The aim is to find the strain along [001] under uniaxial stress at which the uniaxial stress of MgPbO2 (P4/nmm) reaches -0.21 GPa, within 0.03 GPa. This is determined by calculations with LAK in VASP. Calculations are available only at the following settings: -1.6, -0.8, +0.8 and +1.6 %.

Starting at -1.6 %, the calculation returns -0.39 GPa. It is known that more stretching needs more tensile stress. As the value was too low, the search moved to +0.8 %, and the result was 0.15 GPa. Linear estimation from the last two runs places the target near -0.80 %. The closest available setting, -0.8 %, gives -0.20 GPa. This lies within the tolerance of the target value, and the search ends here.